Calculations with B3LYP in VASP 6.6.1 are performed on one candidate at a time to find which of 9 crystals of space group P6_3/mmc has a band gap of 0.61 eV, within 0.10 eV. Prior to these calculations, the structures were relaxed with PBE. For all candidates the mean atomic mass is available beforehand, as given below.

| candidate | mean atomic mass (u) |
|---|---|
| NaAuTe | 115.9 |
| YN | 51.5 |
| ScBiO3 | 60.4 |
| ScInO3 | 41.6 |
| ScN | 29.5 |
| GaN | 41.9 |
| AlN | 20.5 |
| SrTiO3 | 36.7 |
| RuGe | 86.8 |

Earlier results indicate that, within crystals of space group P6_3/mmc, the band gap mostly falls as the mean atomic mass rises: those with a higher mean atomic mass have a smaller band gap. The search was directed on this basis. For GaN, the first crystal calculated, the band gap comes out as 2.76 eV. The result lies above the target. Accordingly, ScBiO3, whose mean atomic mass of 60.4 u is higher, is calculated next and gives 3.28 eV. Contrary to expectation, the calculation of ScBiO3 moves the result away from the target. The mean atomic mass is thus not all that counts, and the search is continued. To lower the result, a crystal with a higher mean atomic mass is selected: NaAuTe (115.9 u). Its calculation yields 0.58 eV. This crystal is therefore the one that was sought, and the search was concluded after three runs.